The task is to pick out, from 13 crystals that contain selenium, a crystal whose density is 5.45 g/cm³ within 0.10 g/cm³. Each candidate is calculated in turn with PBE, using the unnamed code. The mean atomic mass of each candidate is already known and is listed below.

<table>
<tr><th>candidate</th><th>structure</th><th>mean atomic mass (u)</th></tr>
<tr><td>BaSe</td><td>rock salt</td><td>108.15</td></tr>
<tr><td>Cu2SeO</td><td>P-6m2</td><td>55.52</td></tr>
<tr><td>Zn2Pb2Te3Se</td><td>R3m</td><td>125.87</td></tr>
<tr><td>Au2BiSbSe4</td><td>Cc</td><td>130.07</td></tr>
<tr><td>La4Se3S</td><td>Pm-3m</td><td>103.08</td></tr>
<tr><td>Hg6TeSe5</td><td>P3m1</td><td>143.83</td></tr>
<tr><td>CdHg5Se6</td><td>Pm</td><td>132.43</td></tr>
<tr><td>Zn6Be4Te6SeS3</td><td>Pm</td><td>68.45</td></tr>
<tr><td>Zn2Cd2Te3Se</td><td>R3m</td><td>102.17</td></tr>
<tr><td>Sc4SeS2O3</td><td>C2</td><td>37.09</td></tr>
<tr><td>CdHg5SeS5</td><td>Pm</td><td>112.89</td></tr>
<tr><td>SnSeO5</td><td>Pnma</td><td>39.67</td></tr>
<tr><td>Ni3Se2S</td><td>Cmcm</td><td>61.01</td></tr>
</table>

The choice was guided by earlier results for crystals that contain selenium, where those with a higher mean atomic mass mostly had a higher density.

First came Sc4SeS2O3. Its density came out at 3.72 g/cm³. Since the result is below the target, I moved to a higher mean atomic mass and took Zn2Cd2Te3Se (102.17 u), which gave 5.44 g/cm³. With 5.44 g/cm³, Zn2Cd2Te3Se meets the target of 5.45 g/cm³. In all, this took two runs.